### Determination of the biaxial strain in the (001) plane at which NiPt3Si2Ge2 (Pm) attains a specified strain normal to the plane

A value of the biaxial strain in the (001) plane is sought for which NiPt3Si2Ge2 (Pm) has a strain normal to the plane of 1.73 %, within 0.30 %. The strain normal to the plane is calculated with PBEsol using VASP. No settings other than -3, -1.5, +1.5 and +3 % are available for runs.

The search is begun at +1.5 %, where -1.56 % is found.

Because a crystal that is stretched in a plane usually gets thinner across it, a value that is too low indicates on which side the search should continue. Accordingly, -3 % is tried next, and 3.61 % is obtained.

On a straight line through the last two results the target lies near -1.4 %. This is approximated by -1.5 %, which gives 1.72 %.

The target of 1.73 % is thus reached at -1.5 %, with 1.72 %.